The question here is at which biaxial strain in the (111) plane the mean nearest-neighbour distance of LuAu (CsCl type) reaches 2.9905 Å, within 0.0030 Å. I answered it with r2SCAN calculations in VASP 6.6.1. I could run the calculations only at the following settings: -3, -2, -1 and 0 %.

At 0 %, the first calculation yielded 3.0383 Å.

The last result was too high, and because stretching a crystal usually moves its atoms apart, the following run used -1 %. It returned 3.0145 Å.

A straight line through the last two runs reaches the target at about -2.0 %. The nearest available setting is -2 %, and it gave 2.9913 Å.

Since this value lies within the tolerance, no further runs were needed, and the search took three runs in total.